## Finding the biaxial strain in the (001) plane at which LaS (rock salt) reaches a target volume per atom

Our aim is to find the biaxial strain in the (001) plane at which LaS (rock salt) has a volume per atom of 24.708 Å³, within 0.050 Å³. To this end we carry out a series of PET-OMat-S calculations in UPET 0.3.1. The calculations, however, can be carried out only at -2.4, -1.6, -0.8 and 0 %, so any answer has to come from among these settings.

We begin at 0 %, where the calculation yields 25.393 Å³.

So far the result is too high. Physics tells us that stretching a crystal usually gives it more volume, and following that hint we move to -1.6 %, where the value comes out at 24.691 Å³.

That falls within the tolerance, so no further runs are needed, and the search is complete after two runs.

Between the runs, interpolation puts the point of exactly 24.708 Å³ near -1.561 %.